Matching a required ionisation energy within a set of films that contain indium

Target: an ionisation energy of 5.017 eV, within 0.020 eV, among 11 films that contain indium. Each candidate is calculated with PBEsol in Quantum ESPRESSO, one after the other.

The following table lists the band gap for each candidate, taken from earlier calculations.

```
candidate	crystal structure	film	band gap (eV)
YIn2N3(010)	Immm	4.8 Å	0.505
Al2In2BAs5(010)	Cm	7.9 Å	0.841
LaInO3(100)	Pnma	5.9 Å	2.277
In2AsP(110)	I-42d	4.2 Å	1.591
In3AsN2(100)	Imm2	5.6 Å	0.570
Al2Ga2InAs5(11-20)	R3m	8.1 Å	0.994
AlInS3(11-20)	R3c	6.3 Å	1.241
AlGaInAs3(100)	Imm2	8.2 Å	0.901
AlInAsP(11-20)	R3m	4.1 Å	1.846
AlGaInN3(010)	Cm	14.7 Å	1.234
GaInBAs3(11-20)	P3m1	3.9 Å	1.472
```

In films that contain indium, the ionisation energy is mostly higher when the band gap is larger, as earlier results show. The search uses this trend to pick candidates.

For In2AsP(110), the first candidate, the result is 5.233 eV. Too high. The next candidate, AlInS3(11-20), has a smaller band gap of 1.241 eV and gives 6.122 eV. The result for AlInS3(11-20) moved away from the target, against the rule of thumb, so band gap is not all that counts. The search continues. Since the value is above the target, a crystal with a smaller band gap is chosen next. This is YIn2N3(010), at 0.505 eV, and it gives 4.102 eV. Drawing a straight line through the last two results places the target near a band gap of 0.838 eV. Next is Al2In2BAs5(010) (0.841 eV), which gives 5.168 eV. With the value too high, In3AsN2(100) follows, with a smaller band gap of 0.570 eV. It yields 5.017 eV. The value meets the target 5.017 eV within the tolerance, so this crystal is the result of the search.